Sought among 10 crystals that contain fluorine: a minimum direct gap of 6.01 eV, within 0.10 eV. Candidates are calculated one at a time with PBE+D3(BJ) in ABINIT. The formation energy of the candidates, from earlier calculations:

```
candidate          formation energy (eV/atom)
Cs2GeF6 (Fm-3m)                       -2.8007
MgF2 (rutile)                         -3.5553
RbF (rock salt)                       -2.7341
RbF (zinc blende)                     -2.6234
Cs2PbF6 (Fm-3m)                       -2.4412
GaH4NF4 (I4/mcm)                      -1.6494
HgIF (P-4m2)                          -0.9319
InH4NF4 (I4/mcm)                      -1.5694
Cs2SiF6 (Fm-3m)                       -3.2053
RbF (CsCl type)                       -2.6587
```

For crystals that contain fluorine, earlier results link a higher formation energy mostly to a smaller minimum direct gap. The choice of candidates follows this. First candidate: Cs2PbF6, 3.74 eV. Since the result falls short, the next pick has a lower formation energy: Cs2SiF6 at -3.2053 eV/atom, yielding 7.04 eV. A straight line through the last two results gives a formation energy of about -2.9668 eV/atom. The nearest candidate left, Cs2GeF6 with -2.8007 eV/atom, gives 6.06 eV. Close enough to 6.01 eV, so this is the crystal sought.